## Tuning the band gap of SnO2 (rutile) by biaxial strain in the (100) plane

This section finds the biaxial strain in the (100) plane at which the band gap of SnO2 (rutile) comes to 8.175 eV, within 0.020 eV, using calculations with LC-ωPBE in VASP. The calculations start from structures that had already been relaxed with r2SCAN. Calculations are available only at -1, 0, +1 and +2 %.

At 0 %, the first calculation gives 8.433 eV. The value is too high, and a single run does not tell which direction to take, so a second run follows at +1 %, giving 8.303 eV. By a linear estimate from the last two runs, the target lies at about +2.0 %. The closest setting that can be used is +2 %, and it gives 8.173 eV. The result is within the tolerance, and with that the search is complete after three runs.